Calculations with PBEsol, performed in Quantum ESPRESSO, are used to determine the strain along [100] under uniaxial stress at which Hf2VPtSi4 (Pm) attains a mean nearest-neighbour distance of 2.518 Å, within 0.002 Å. Results may be obtained at -1, 0, +1 and +2 %, but not at intermediate or other settings.

The search begins at 0 %, where the result is 2.507 Å. At this stage the result was too low. It is known that stretching a crystal usually moves its atoms apart. Accordingly, the search moved to +1 %, where the calculated value was 2.517 Å. As this is within the tolerance of the target value, no further runs were made. The search required two runs.